Calculations with PBE+D3(BJ) in VASP were used to find the biaxial strain in the (0001) plane at which the mean nearest-neighbour distance of SiSn3Se8 (P-3m1) came to 2.646 Å, to within 0.001 Å. Runs were available for -2.25, -1.5, -0.75 and 0 %, and only for these.

The run at 0 % came first and yielded 2.669 Å.

It is known that stretching a crystal usually moves its atoms apart. With the value too high, -1.5 % was chosen next and gave 2.654 Å.

A straight line through the last two runs reached the target at about -2.30 %. The nearest available setting was -2.25 %, which gave 2.646 Å.

The result lay within the tolerance of the target, so no further runs were made.